Target in-plane stress of WMoSe2S2 (P3m1): search over the biaxial strain in the (0001) plane

The aim is to find the biaxial strain in the (0001) plane at which the in-plane stress of WMoSe2S2 (P3m1) reaches −6.09 GPa within 0.60 GPa. Each run uses rev-vdW-DF2 in CP2K 2026.2. Only the settings -2.4, -1.2, +1.2 and +2.4 % are available for calculation.

The first run, at +2.4 %, gives 5.42 GPa. The last result was too high. The relevant physical fact is that more stretching needs more tensile stress. Accordingly, +1.2 % was chosen next. This run gave 2.82 GPa.

A linear estimate gives about −2.9 %. The nearest setting that can be used is −2.4 %. It gives −6.47 GPa. This is within the tolerance. The search is complete.